Electronic permittivity of GeO2 (rutile) as a function of strain along [110] under uniaxial stress

For GeO2 (rutile), the strain along [110] under uniaxial stress that gives an electronic permittivity of 4.408 within 0.004 is determined with PBEsol, using VASP 6.6.1. The available settings are limited to -2, -1, 0, +1 and +2 %.

At +1 %, a value of 4.432 is obtained in the first run. This is too high, and one run does not show which way to go, so a second run is made at -1 %. It gives 4.387. A linear estimate from the last two runs places the target at about -0.1 %. The run is made at 0 %, the nearest available setting, and gives 4.409. This is within the tolerance, and the search ends after three runs.